A beginner's guide to choosing among crystals of three elements by density

We want to find, among 11 crystals of three elements, a crystal with a density of 6.02 g/cm³, allowing 0.20 g/cm³ either way. The density is calculated for one candidate after another with LDA in CP2K.

For every candidate, the mean atomic mass is already known. The table lists it.

\begin{tabular}{lrr}
\hline
candidate & structure & mean atomic mass (u) \\
\hline
MgZnSe2 & R-3m & 61.91 \\
GaB5N6 & P-62m & 17.32 \\
Y2In5N7 & R-3m & 60.71 \\
BiFeO3 & P4mm & 62.56 \\
Si3SnO8 & Cmmm & 27.58 \\
SiSn2C2 & R3m & 57.91 \\
Mg3Se2S & P-3m1 & 43.82 \\
Ca5SeS4 & C2/m & 40.76 \\
GeSnS4 & P2/m & 53.26 \\
In6SbAs5 & P3m1 & 98.77 \\
B2PN & C2/m & 16.65 \\
\hline
\end{tabular}

Among crystals of three elements, earlier results show that the density is mostly higher when the mean atomic mass is higher. This guides our choice of candidate.

First up is Y2In5N7, for which we obtain 7.87 g/cm³. The result is above the target. Following the rule of thumb, we move to a lower mean atomic mass and choose Mg3Se2S (43.82 u), which gives 3.80 g/cm³. From a linear estimate through the last two points, the target lay near a mean atomic mass of 53.03 u. The nearest candidate left was GeSnS4, with 53.26 u. Its result was 4.43 g/cm³. To bring the value up toward the target, we try SiSn2C2, with a higher mean atomic mass of 57.91 u. The result is 5.93 g/cm³. After four runs, we have our answer: SiSn2C2, with 5.93 g/cm³, meets the target of 6.02 g/cm³.